# Finding the strain along [001] under uniaxial stress at which In (I4/mmm) attains a chosen volume per atom

This section concerns the strain along [001] under uniaxial stress needed for the volume per atom of In (I4/mmm) to reach 26.430 Å³, within a tolerance of 0.020 Å³. I ran r2SCAN calculations in VASP at successive settings. Calculations can be carried out only at the following settings: 0, +1, +2 and +3 %.

I started the search at 0 %, which gave 26.303 Å³. Given that stretching a crystal usually gives it more volume, and that the value so far was too low, the appropriate next setting was +2 %. At this setting I found 26.514 Å³. The last two runs, joined by a straight line, point to about +1.2 %. At +1 %, the closest available setting, I obtained 26.429 Å³. The result agrees with the target within the tolerance, and the search was complete after three runs.